The aim is to find, among 13 crystals that contain gallium, a crystal with an elastic constant C12 of 54 GPa within 3 GPa. Candidates are calculated one after another with PET-OMAD-S in UPET.

Earlier calculations give the volume per atom for every candidate, as shown in the table.

```
candidate           volume per atom (Å³)
Ga8Bi2SbP5 (R3m)                    23.6
AlGa3P4 (P-4m2)                     20.2
AlGa4As5 (R3m)                      22.8
ScGa3 (Cu3Au type)                  16.5
TiGaNi2 (Heusler)                   12.3
Y3GaN4 (P-43m)                      16.1
Ga7Sb3P4 (R3)                       23.2
MgGa2P2 (P6_3/mmc)                  19.0
Al3GaSb4 (P-4m2)                    29.0
ScAlGaInSe6 (R3)                    22.6
Ga4SbN3 (P-43m)                     15.0
Al2GaBiAs2 (P3m1)                   25.6
Al3GaP4 (P-43m)                     20.4
```

Among crystals that contain gallium, a larger volume per atom mostly goes with a lower elastic constant C12, according to earlier results. The search uses this to choose the next candidate. Calculating Al3GaP4 first gives an elastic constant C12 of 62 GPa. The result lies above the target. The next candidate therefore has a larger volume per atom: ScAlGaInSe6, at 22.6 Å³, which gives 54 GPa. With 54 GPa, ScAlGaInSe6 meets the target, after two runs in all.